Among 9 crystals that contain lead, one with a maximum zone-centre phonon frequency without LO shift of 348 cm⁻¹ (tolerance 20 cm⁻¹) is sought. Candidates are calculated one after the other with PBE in Quantum ESPRESSO 7.5.

Each candidate's mean atomic mass, which is known beforehand, is given below.

\begin{tabular}{lrr}
\hline
candidate & structure & mean atomic mass (u) \\
\hline
NaPb3 & Cu3Au type & 161.15 \\
Zn2PbN2 & P-3m1 & 73.19 \\
GePbBr4 & C2/m & 99.91 \\
PbTiO3 & P4mm & 60.61 \\
PbZrO3 & Amm2 & 69.28 \\
GePb7 & P-43m & 190.38 \\
PbSnS2 & R-3m & 97.51 \\
SiPb2O4 & I4/mmm & 72.35 \\
MnPbO3 & P6\_3/mmc & 62.03 \\
\hline
\end{tabular}

The choice of candidates is guided by earlier results for crystals that contain lead, in which a higher mean atomic mass mostly came with a lower maximum zone-centre phonon frequency without LO shift.

A first calculation, for SiPb2O4, yields 650 cm⁻¹.

Since the value is too high, the next candidate is GePbBr4, with a higher mean atomic mass of 99.91 u. Its result is 115 cm⁻¹.

A straight line through the last two results places the target at a mean atomic mass of about 87.91 u. The closest remaining candidate is PbSnS2 (97.51 u), which gives 222 cm⁻¹.

To bring the value up, we go to a lower mean atomic mass. The candidate Zn2PbN2, at 73.19 u, gives 345 cm⁻¹.

This crystal is the one sought, and the search ends with four runs in total.